Among 10 crystals that contain sodium, the search is for a crystal with an elastic constant C33 of 69 GPa, allowing 10 GPa. Each candidate's elastic constant C33 is computed in turn with PBEsol in VASP 6.6.1.

The table below lists the candidates together with their volume per atom, as obtained in earlier calculations.

| candidate | volume per atom (Å³) |
|---|---|
| NaTiSnBiO6 (R3) | 12.236 |
| BaNa4S2Cl2 (P4/mmm) | 29.526 |
| NaLi2LaBi2 (P-3m1) | 25.152 |
| KNa2CuO2 (I4mm) | 16.837 |
| NaBiSe2 (R-3m) | 26.394 |
| NaLaZr2O6 (P4/mmm) | 13.750 |
| NaLaTi2O6 (P4/mmm) | 11.556 |
| Na4SrSe2I2 (P4/mmm) | 34.860 |
| NaAlCd2Te4 (I-42m) | 34.044 |
| NaGaTe2 (I-42d) | 33.085 |

In crystals that contain sodium, as earlier calculations show, a larger volume per atom mostly coincides with a lower elastic constant C33. The search takes this tendency as its guide.

Beginning with BaNa4S2Cl2, the elastic constant C33 is found to be 36 GPa. The result falls short of the target, and the search turns to a smaller volume per atom. The choice is NaBiSe2, at 26.394 Å³, which yields 50 GPa. Too low, then. Moving to a smaller volume per atom leads to NaLi2LaBi2 (25.152 Å³), for which the calculation returns 63 GPa. With this value close to 69 GPa, the search has found its crystal after three runs.